This section follows a search for the biaxial strain in the (0001) plane that brings the density of CdTe (wurtzite) to 5.83 g/cm³, with a tolerance of 0.01 g/cm³, based on PBEsol runs in GPAW. Runs are available at -0.8, 0, +0.8 and +1.6 % and at no other settings, which means the setting in question can only be one of these.

The initial run is made at 0 % and gives 5.88 g/cm³.

It is known that stretching a crystal usually lowers its density. With the current value too high, this pointed the search toward +0.8 %, and the run there gave 5.83 g/cm³. This lies within the tolerance, so the search ends here after two runs.